The question here is what biaxial strain in the (0001) plane brings the c-axis product of resistivity and mean free path of IrSn (NiAs type) to 14.85 ×10⁻¹⁶ Ω m², to within 0.04 ×10⁻¹⁶ Ω m². Calculations with r2SCAN in the unnamed code answer it. The runs are limited to the following settings: -1.6, -0.8, 0, +0.8 and +1.6 %.

First run at 0 %: 14.68 ×10⁻¹⁶ Ω m². Below target. To see which way to go, the next run is at -0.8 %, with 14.84 ×10⁻¹⁶ Ω m². This one is inside the tolerance, and the search ends with two runs.